HfTiCN (R3m): setting the volume per atom by strain along [1-100] under uniaxial stress

Calculations in the unnamed plane-wave code with PBE are used here. They should find the strain along [1-100] under uniaxial stress at which HfTiCN (R3m) reaches a volume per atom of 11.235 Å³, within 0.010 Å³. The choice of settings is fixed. Calculations can be done at 0, +1.2, +2.4 and +3.6 %, and at no other values.

We start at 0 %. The result is 11.078 Å³.

We know that stretching a crystal usually gives it more volume. The current value is too low. This points to +2.4 % as the next setting. The result is 11.236 Å³.

That is close enough to 11.235 Å³. The search stops after two runs.

An interpolation between runs suggests exactly 11.235 Å³ at roughly +2.38 %.